# HfTaNb2Si4 (Pmmm): finding the pressure that gives the wanted lattice parameter a

I wanted the pressure at which HfTaNb2Si4 (Pmmm) has a lattice parameter a of 3.5923 Å, to within 0.0050 Å. To find it, I ran PBE in VASP. The only settings available for runs are 0, 5, 10 and 20 GPa.

Starting at 0 GPa, I get 3.6224 Å. The result so far is too high. Since pressure usually shortens the lattice parameters, I moved to 10 GPa, which gives 3.5716 Å. By a straight line through the two latest results the target lies at about 5.9 GPa. At 5 GPa, the closest available, I get 3.5953 Å. This meets the target of 3.5923 Å within the tolerance, and I stopped after three runs.